**Finding the biaxial strain in the (001) plane that gives ZrHfO4 (I4_1/a) a wanted band gap**

We want the band gap of ZrHfO4 (I4_1/a) to be 3.724 eV, within 0.040 eV, and vary the biaxial strain in the (001) plane to get there. The calculations use PBE in CP2K 2026.2. The available settings are 0, +1.5, +3 and +4.5 %. Runs at other values are not possible.

At +4.5 % the result is 3.567 eV.

First run: extreme setting, value too low. Only the settings on one side remain, so +3 % comes next. Result: 3.732 eV.

This meets the target: at +3 % the value is 3.732 eV. The search took two runs.

For exactly 3.724 eV, interpolation between the runs suggests a setting of about +3.07 %.